Finding the pressure that gives K2TeOF4 (Cmcm) a target volume per atom

For K2TeOF4 (Cmcm) we ask which pressure gives a volume per atom of 13.79 Å³ within 0.30 Å³. The answer comes from a series of PET-OMAD-S calculations carried out in UPET. Our choice is restricted to 0, 5, 10 and 20 GPa, because these are the only settings at which a run can be done.

We begin with 0 GPa, which gives 18.38 Å³. So far the result is too high. We know that pressure lowers the volume per atom, and this tells us which side to move to. The next setting is 5 GPa, and it gives 15.33 Å³. The direction was right, the step too short. At 20 GPa, further on, the result is 12.43 Å³. The linear estimate from the two latest results is about 13.0 GPa. The closest setting to that is 10 GPa, which gives 14.00 Å³. With this, we are within the tolerance of the target, and no further runs are needed.